The minimum direct gap of crystals that contain silicon: a search for a given value

To find a crystal among 12 crystals that contain silicon with a minimum direct gap of 1.7 eV, within 0.1 eV, the candidates were calculated one by one with PBE, using Quantum ESPRESSO 7.5. Prior to these calculations, PBEsol had been used to relax the crystal structures. The mean atomic mass of each candidate was already known and is listed in the following table.

<table>
<tr><th>candidate</th><th>mean atomic mass (u)</th></tr>
<tr><td>SiO2 (P4_12_12)</td><td>20</td></tr>
<tr><td>CdSiO3 (R32)</td><td>38</td></tr>
<tr><td>ZrSi2GeO8 (Cmm2)</td><td>29</td></tr>
<tr><td>Si3Sn (R3m)</td><td>51</td></tr>
<tr><td>HfSiN2O (Cc)</td><td>50</td></tr>
<tr><td>Si3N4 (Fd-3m)</td><td>20</td></tr>
<tr><td>SiGeSn2O8 (I-4)</td><td>39</td></tr>
<tr><td>SiGeO4 (P2_1/c)</td><td>27</td></tr>
<tr><td>SiGe5N8 (I-4)</td><td>36</td></tr>
<tr><td>Mg4TiSiO8 (F-43m)</td><td>22</td></tr>
<tr><td>TiSiO4 (Ima2)</td><td>23</td></tr>
<tr><td>ZrSiO4 (F-43m)</td><td>31</td></tr>
</table>

Earlier results for crystals that contain silicon showed that those with a higher mean atomic mass mostly had a smaller minimum direct gap, and this guided the choice of candidates.

The first candidate was TiSiO4, whose minimum direct gap came out as 3.8 eV.

As the result lay above the target, SiGeSn2O8 was taken next for its higher mean atomic mass of 39 u, and it gave 1.7 eV.

It was thus the crystal the search had aimed at, and no further candidates were examined.